We want to find the share of S replaced by Se at which ZrSn2S6 (single layer) has a lattice parameter a of 3.680 Å, to within 0.006 Å. The calculations use MACE-MPA-0+D3(BJ) in MACE. Only the settings 0, 16.7, 50, 83.3 and 100 % can actually be computed here.

A first run at 16.7 % comes out at 3.694 Å.

The value is too high, and one run alone does not show the direction, so we add a run at 50 %. Result: 3.733 Å.

From a linear estimate, the target should lie near 5 %. The closest setting available is 0 %, giving 3.679 Å.

That meets the target, so we stop after three runs.

The table below lists all the runs described above, in the order they were made.

| share replaced (%) | a (Å) |
|---|---|
| 16.7 | 3.694 |
| 50 | 3.733 |
| 0 | 3.679 |